# A target minimum direct gap among crystals of space group R3

This section searches 9 crystals of space group R3 for one with a minimum direct gap of 2.557 eV, to within 0.100 eV. Candidates are calculated one at a time with PBE in the unnamed plane-wave code. Earlier calculations provide the volume per atom of each candidate, and the table below summarises them.

```
candidate,volume per atom (Å³)
Li2TaVO6,10.311
AlGa5As6,23.663
HfZnFe2O6,11.012
Al3GaIn4O12,10.779
Sc2AlGaO6,10.518
Sc3GaIn2N6,14.466
Zr3Ge3N8,13.780
LiNb2HO6,9.978
Zn4SiGeSn2O12,10.487
```

Earlier results for crystals of space group R3 indicate that a larger volume per atom mostly goes together with a smaller minimum direct gap. The choice of candidates was based on this. The first calculation is made for LiNb2HO6 and gives 3.281 eV. With the result too high, HfZnFe2O6 is chosen next for its larger volume per atom of 11.012 Å³. It gives 0.822 eV. A straight line through the last two results puts the target at a volume per atom of about 10.282 Å³. Of the remaining candidates, Li2TaVO6 comes nearest, with 10.311 Å³, and it gives 2.598 eV. The result agrees with the target of 2.557 eV within the tolerance, and the search among the crystals ends here.